## Matching a target maximum zone-centre phonon frequency without LO shift within crystals of space group R-3m

The question is which of 11 crystals of space group R-3m has a maximum zone-centre phonon frequency without LO shift of 574.24 cm⁻¹, within 20.00 cm⁻¹. The maximum zone-centre phonon frequency without LO shift is calculated with PET-OMat-S in UPET, one candidate at a time. Known values of the bulk modulus from earlier calculations are listed for all candidates.

```
candidate   bulk modulus (GPa)
Zr2BC                   180.58
NbWSi2                  160.53
Nb5CN4                  275.33
V3Mo2N5                 290.23
Al2Co2Cu                130.60
Sc4AlN5                 199.13
TiTa2Nb2N5              279.26
LaScH4                   68.87
SnPbTe2                  37.88
In2SbP                   49.83
Y4MgScRh2                62.04
```

Earlier results cover crystals of space group R-3m. Within this group, the maximum zone-centre phonon frequency without LO shift is mostly higher when the bulk modulus is higher. This trend guides the next choice.

1. The first candidate is Nb5CN4. Its maximum zone-centre phonon frequency without LO shift comes out as 652.08 cm⁻¹.
2. The value lies above the target. So the next candidate should have a lower bulk modulus. Sc4AlN5 is chosen, at 199.13 GPa. Its result is 666.83 cm⁻¹.
3. The result for Sc4AlN5 moved away from the target. This goes against the rule of thumb. The bulk modulus is not all that counts. Since the value is too high, NbWSi2 follows. Its bulk modulus of 160.53 GPa is lower. The calculation gives 386.25 cm⁻¹.
4. A linear estimate from the last two results gives a bulk modulus of about 186.39 GPa. The closest remaining candidate is Zr2BC, with 180.58 GPa. Its result is 584.68 cm⁻¹.

This crystal is the one sought. The search ends after four runs.